For SrO (rock salt), the share of Sr replaced by Mg is sought that gives a mean nearest-neighbour distance of 2.5266 Å, with a tolerance of 0.0100 Å. All runs use PBEsol in VASP 6.6.1. Only the settings 0, 25, 50 and 75 % are available for the calculations.

Run 1, at 75 %, gives 2.2826 Å. Since the result at the extreme setting was already too low, the search continues on the one remaining side with 50 %, which gives 2.3937 Å. Drawing a straight line through the two latest results puts the target near 20 %, so the next run is at 25 %. It gives 2.4934 Å. The step went in the right direction but not far enough, so the next run is at 0 %, further on. It gives 2.5669 Å. No setting meets the tolerance. The target of 2.5266 Å lies between the results for the neighbouring settings 0 % and 25 %, but neither result is close enough. The nearer is 25 %, with 2.4934 Å. A straight line between the two results reaches the target at about 14 %.

The table below records every run in the sequence in which it was made.

| share replaced (%) | mean nearest-neighbour distance (Å) |
|---|---|
| 75 | 2.2826 |
| 50 | 2.3937 |
| 25 | 2.4934 |
| 0 | 2.5669 |